We want the biaxial strain in the (111) plane at which SrTiO3 (cubic perovskite) has a mean nearest-neighbour distance of 2.095 Å, to within 0.002 Å. The runs below use PET-OMAD-S in UPET 0.3.1. Keep in mind that the calculations are available at -3, -2, -1 and 0 % and at no other settings.

Starting at 0 %, we obtain 2.106 Å. At this point the result is too high. It is known that stretching a crystal usually moves its atoms apart. Following that, the next run uses -2 %, and the value there is 2.081 Å. A straight line through the last two runs reaches the target at about -0.9 %. The nearest available setting is -1 %, which gives 2.094 Å. That meets the target within the tolerance, which ends the search after three runs.